# Finding a suitable ionisation energy among films that contain selenium

The aim is to find, among 12 films that contain selenium, a crystal with an ionisation energy of 6.07 eV, allowing 0.04 eV. Calculations with PBE in Quantum ESPRESSO 7.5 are done for one candidate after another.

Earlier calculations provide the band gap for all of the candidates, summarised in the table that follows.

```
candidate          crystal structure                    film  band gap (eV)
Ga4CdAs4Se(11-20)                R3m                   6.2 Å          0.611
HfTiSe4(010)                  P2_1/m                   7.7 Å          0.787
Hg5Te3Se2(100)                    C2                  20.5 Å          0.157
ZnHgTeSe(11-20)                  R3m                   4.4 Å          1.726
Te5Se(100)                        P2                  11.6 Å          0.359
MgCdSe2(11-20)                  P3m1                   8.6 Å          2.048
Zn5TeSe2S2(11-20)                R3m                   6.1 Å          2.060
CuBiTeSe(010)                 Pmc2_1                   8.7 Å          0.197
ScSnSe2I(100)                  I-4m2                   6.8 Å          0.701
CdHgTeSe(11-20)                  R3m                   6.8 Å          1.050
Cd3Te2Se(010)                   Imm2                  13.8 Å          1.054
Cd2TeSe(110)                       –  9 Å, Se at the surface          1.109
```

Among films that contain selenium, a larger band gap has mostly gone together with a higher ionisation energy in earlier results, and the search makes use of this. A first calculation on CuBiTeSe(010) yields 4.63 eV. This is too low, so a crystal with a larger band gap is chosen next: MgCdSe2(11-20), with a band gap of 2.048 eV. It gives 6.06 eV. That crystal meets the target within the tolerance, so the search concludes here, having taken two runs.